To find the pressure for which the mean nearest-neighbour distance of BaTe (rock salt) equals 3.5325 Å within 0.0030 Å, we run a series of r2SCAN calculations in VASP. Runs are only possible at the following settings: 0, 0.5, 1 and 2 GPa.

Our first run is at 0.5 GPa and gives 3.5131 Å. So far the value is too low. Since pressure usually brings the atoms closer together, the next run moves to the side that this points to, with 0 GPa, and gives 3.5319 Å. This is close enough to the target of 3.5325 Å, within the tolerance, and the search ends after two runs.